For Cu3PTe4 (I-42m), the biaxial strain in the (100) plane giving a density of 5.82 g/cm³, within 0.01 g/cm³, is located through MACE-MPA-0 calculations in MACE. Runs are possible only at -2, -1, 0, +1 and +2 %.

Starting at 0 % gives 5.79 g/cm³. The current value is too low, and stretching a crystal usually lowers its density. The search therefore moves to -2 %. The result there is 5.88 g/cm³. From a straight line through the last two points, the target lies near -0.7 %. At -1 %, the nearest setting, the result is 5.83 g/cm³. The result lies within the tolerance, and no further runs are needed.